### Strain normal to the plane of Ti3CoRuMo (P4mm) as a function of biaxial strain in the (001) plane

Target: a strain normal to the plane of 0.309 % for Ti3CoRuMo (P4mm), within 0.070 %. Setting varied: biaxial strain in the (001) plane. Method: PBE in VASP 6.6.1. Values are available at -1, -0.5, +0.5 and +1 %. Other settings have no entries.

The first run, at +0.5 %, gives -0.341 %. So far the result is too low. We know that a crystal that is stretched in a plane usually gets thinner across it. This points to -1 %, which gives 0.716 %. A straight line through the last two runs reaches the target at about -0.42 %. The nearest available setting is -0.5 %. It gives 0.351 %. This is close enough to 0.309 %. The search is complete.